Which of 11 crystals that contain germanium has a band gap of 2.7 eV, within 0.1 eV? We calculated the band gap one candidate at a time with optB88-vdW in VASP 6.6.1. Before the calculations, the structures were relaxed with a different method, PBE. For each candidate the mean atomic mass was known beforehand, as the table shows.

| candidate | structure | mean atomic mass (u) |
|---|---|---|
| Si2GeC | Pmn2_1 | 35.2 |
| SiGeO4 | I4_1md | 27.5 |
| Zr2GeO6 | C222 | 39.0 |
| Ge4SeS3 | Pm | 58.2 |
| Pd2SiGe | P2_1/c | 78.4 |
| Co2Pt4Ge3 | Amm2 | 124.0 |
| PtGe2 | Pnnm | 113.4 |
| SiGe | zinc blende | 50.4 |
| Si5Ge | P3m1 | 35.5 |
| SiGeSnO6 | P2 | 35.0 |
| TiFe6Ge6 | P6/mmm | 63.0 |

Since crystals that contain germanium with a higher mean atomic mass have mostly shown a smaller band gap in earlier results, the candidates are chosen with this in mind. A first calculation for SiGe yields a band gap of 0.7 eV. The value is below the target, and the next candidate therefore has a lower mean atomic mass. For SiGeSnO6, with 35.0 u, the result is 2.7 eV. This is within the tolerance, so the crystal sought has been found after two runs.